### Determination of the strain along [0001] under uniaxial stress at which SrNbSbS6 (P312) attains a specified volume per atom

For SrNbSbS6 (P312), the strain along [0001] under uniaxial stress is to be found at which the volume per atom equals 24.6 Å³ within 0.1 Å³. Runs are made with LDA in VASP. The available settings are restricted to -3, -1.5, 0, +1.5 and +3 %.

The initial run is carried out at -1.5 % and gives 23.9 Å³.

Because stretching a crystal usually gives it more volume, a value that is too low indicates on which side the search should continue. Accordingly, 0 % is tried next, and 24.1 Å³ is obtained.

A straight line through the last two runs reaches the target at about +3.7 %. The nearest available setting, +3 %, gives 24.6 Å³.

With this result inside the tolerance, the search is complete after three runs.